For WMo3Te8 (P-6m2), we look for the strain along [11-20] under uniaxial stress at which the mean nearest-neighbour distance comes to 2.760 Å, within 0.001 Å. Each run is a calculation with rVV10 in the unnamed code. Calculations are available only at the following settings: -3, -2, -1 and 0 %.

At -2 %, the first calculation gives 2.756 Å. The value so far is too low. Since stretching a crystal usually moves its atoms apart, the next setting should lie on the side this indicates, so we try 0 %. It gives 2.766 Å. A straight line through the last two runs reaches the target at about -1.2 %. The nearest available setting is -1 %, which gives 2.761 Å. The search therefore ends after three runs, since the result is within the tolerance.